For TaCo3Ru3W (P4mm), the task is to find the biaxial strain in the (001) plane at which the volume per atom equals 12.952 Å³ to within 0.020 Å³. The runs below are revTPSS calculations done in VASP. The set of allowed settings is limited to -1.5, -0.75, 0, +0.75 and +1.5 %.

The first run, at 0 %, gives 12.795 Å³. We know that stretching a crystal usually gives it more volume. With the current value too low, this points to +0.75 % as the next setting, which gives 12.880 Å³. A linear estimate from the last two runs puts the target near +1.39 %. The nearest setting we can use is +1.5 %. It gives 12.964 Å³. This is within the tolerance, so the search ends after three runs.

Here is an overview of all the runs, given in the same order as they were made.

```
strain (%)	volume per atom (Å³)
0	12.795
0.75	12.880
1.5	12.964
```